The question is at which pressure the volume per atom of BaClF (P4/nmm) comes to 21.783 Å³ to within 0.100 Å³. It is answered by calculations with PET-OMAD-S in UPET. Calculations can be carried out at the following settings only: 0, 1.5, 3 and 6 GPa.

The first run is made at 0 GPa and gives 22.687 Å³. At this stage the result is too high, and pressure lowers the volume per atom. Setting 3 GPa is therefore run next. It gives 21.414 Å³. A straight line through the last two runs reaches the target at about 2.1 GPa. The nearest available setting is 1.5 GPa, which gives 21.986 Å³. No setting meets the tolerance. The target of 21.783 Å³ lies between the results for the neighbouring settings 1.5 GPa and 3 GPa, but neither result is close enough. The nearer is 1.5 GPa, with 21.986 Å³. A straight line between the two results reaches the target at about 2.0 GPa.